The task is to find which of 12 crystals with the zinc-blende structure has a Debye temperature of 425 K, within 30 K. The Debye temperature is calculated for one candidate at a time with optB86b-vdW in VASP. The table below lists the mean nearest-neighbour distance of each candidate, taken from earlier calculations.

| candidate | mean nearest-neighbour distance (Å) |
|---|---|
| ScN | 2.108 |
| SiC | 1.894 |
| TaC | 2.086 |
| CdTe | 2.839 |
| CdSe | 2.663 |
| GaN | 1.957 |
| AlP | 2.377 |
| InSb | 2.848 |
| AlSb | 2.685 |
| GaAs | 2.471 |
| SiGe | 2.425 |
| AlN | 1.901 |

Within crystals with the zinc-blende structure, earlier results associate a larger mean nearest-neighbour distance mostly with a lower Debye temperature, which guides the choice.

1. The search begins with GaAs, which gives 324 K.
2. Since the value falls short of the target, the search moves to a smaller mean nearest-neighbour distance and takes AlP (2.377 Å). Its result is 542 K.
3. Joining the two latest results by a straight line gives a mean nearest-neighbour distance of roughly 2.427 Å for the target. Among those left, SiGe, with 2.425 Å, lies nearest. Its result is 442 K.

This lies within the tolerance, which identifies this crystal as the one sought.